Target: a band gap of 3.6 eV for GaN (wurtzite), within 0.1 eV, set by pressure. Runs use GLLB-SC in GPAW. Geometries come from a prior relaxation with PBEsol. The accessible settings are limited to 0, 4, 8 and 16 GPa.

At 0 GPa, the first result is 3.2 eV. Since the first run, at an extreme setting, came out too low, only the settings on one side remain. Setting 8 GPa follows and gives 3.6 eV. The target 3.6 eV is met within the tolerance, which ends the search after two runs.